## Screening crystals that contain lead for one particular formation energy

Which of 10 crystals that contain lead has a formation energy of −0.4068 eV/atom, within 0.0900 eV/atom? The formation energy is calculated with SevenNet-0 in SevenNet, one candidate at a time. Each candidate's mean nearest-neighbour distance is already known from past calculations. The table gathers them in one place.

```
candidate    structure  mean nearest-neighbour distance (Å)
PbTiO3            I4/m                               1.9358
CdSn2Pb3Te6       Cmmm                               3.1422
MgPbSe2           R-3m                               2.8730
CdPb3Te2S2        Cmm2                               2.9045
Co3PbC           Pm-3m                               2.1134
LiAlPb2O6       P4/mmm                               2.2613
HfSi3PbO9        P-6c2                               1.7431
ScNbPb2O6       P4/mmm                               2.1713
CdPb2F6         I4/mmm                               2.3244
ZrAl2PbO6          R32                               1.9868
```

The choice of candidates draws on a trend seen in crystals that contain lead. There, a larger mean nearest-neighbour distance mostly goes with a higher formation energy.

Starting with LiAlPb2O6, we get −0.7119 eV/atom.

The result falls short. We turn to a crystal with a larger mean nearest-neighbour distance: CdPb2F6, at 2.3244 Å. Its result is −2.1953 eV/atom.

The guide misleads here. The result for CdPb2F6 moved away from the target, showing that the mean nearest-neighbour distance is not everything. We keep going. Since that is too low, CdSn2Pb3Te6, with a larger mean nearest-neighbour distance of 3.1422 Å, is next. Result: −0.3736 eV/atom.

The result falls within the tolerance. This is the crystal the search set out to find.